# Finding the pressure that gives Hf3Ti4N7 (R-3m) its target lattice parameter a

The question for Hf3Ti4N7 (R-3m) is at which pressure its lattice parameter a reaches 3.088 Å, within 0.003 Å. We answer it with PBE calculations in VASP. For this study, runs are limited to 0, 4, 8 and 16 GPa, with nothing in between.

We start at 16 GPa and get 3.047 Å.

So far the result is too low. We know that pressure usually shortens the lattice parameters, so that points to 8 GPa as the next setting. It gives 3.073 Å.

A linear estimate from the last two points puts the target near 3.4 GPa, so we run the closest setting, 4 GPa, and get 3.087 Å.

Good enough: it is inside the tolerance band around 3.088 Å, so no further runs are needed.